## Locating a prescribed minimum direct gap among crystals that contain lithium

Question: which of the 15 crystals that contain lithium has a minimum direct gap of 3.395 eV, within 0.100 eV? The minimum direct gap is calculated with PBEsol in Quantum ESPRESSO, one candidate at a time. Earlier calculations give the following values of formation energy for the candidates.

\begin{tabular}{lrr}
\hline
candidate & structure & formation energy (eV/atom) \\
\hline
BaLi2O2 & I4\_1/amd & -1.986 \\
Li3BN2 & I4\_1/amd & -0.895 \\
Li2SnO2 & P-3m1 & -1.442 \\
Li6InAuS4 & R-3 & -0.864 \\
Li2Mg2PN & R3m & -0.613 \\
K2Li8NbSbO10 & P1 & -2.064 \\
BaLi4P2 & I4\_1/amd & -0.684 \\
CaLiGeHO4 & P2\_1 & -2.142 \\
LiGeNO & Pca2\_1 & -1.274 \\
LiBeSb & P4/nmm & -0.230 \\
Na2Li2I2O & I4/mmm & -1.445 \\
LiLaTi2O6 & P4/mmm & -3.115 \\
Li5TaO5 & C2/m & -2.400 \\
Li2TeH2O & Pm & -0.946 \\
LiAlTe2 & I-42d & -0.660 \\
\hline
\end{tabular}

Among crystals that contain lithium, a higher formation energy has mostly gone with a smaller minimum direct gap in earlier results. The choice of candidate follows this trend.

1. Starting with Li3BN2, the minimum direct gap comes out as 3.239 eV.
2. Too low, so a crystal with a lower formation energy is next: LiGeNO, with formation energy −1.274 eV/atom. It gives 3.447 eV.

This meets the target of 3.395 eV, so the search ends with this crystal.